Goal: find the biaxial strain in the (001) plane at which TiGa (P4/mmm) has an in-plane stress of 1.78 GPa, give or take 0.40 GPa. Method: PBE in GPAW 26.7.0. The settings we could run are -2.4, -1.2, +1.2 and +2.4 %. Nothing in between was computed.

Starting at −2.4 % gives −4.61 GPa. More stretching needs more tensile stress. Given that the value is too low, −1.2 % is the sensible next setting, and it gives −2.20 GPa. A linear estimate gives about +0.8 %. The closest available setting is +1.2 %, with 1.98 GPa. This one is inside the tolerance, and the search ends with three runs.